For NbRu3O8 (Cmmm), the pressure was sought at which the lattice parameter b equalled 6.7387 Å to within 0.0020 Å. The runs used PBE in VASP. The workflow allowed runs at 0, 2, 4 and 6 GPa and at no other settings.

The search began at 0 GPa, which gave 6.7859 Å. Because pressure usually shortens the lattice parameters, a result that was too high indicated which side to search next. The workflow ran 4 GPa and obtained 6.7544 Å. A straight line through the last two runs reached the target at about 6.0 GPa. The nearest setting available was 6 GPa, which gave 6.7389 Å. This was within the tolerance of the target, and the search ended after three runs.